The question is at which share of Bi replaced by Y the mean nearest-neighbour distance of Bi2SeO2 (I4/mmm) reaches 2.50 Å, within 0.01 Å. I answer it with PBEsol calculations in the unnamed code. Runs are available only at 0, 25, 50, 75 and 100 %.

The first run, at 25 %, gives 2.45 Å.

That is too low, and one run does not tell me which direction to go, so I tried 0 % next. It gives 2.50 Å.

This is close enough to the target of 2.50 Å, and the search ends after two runs.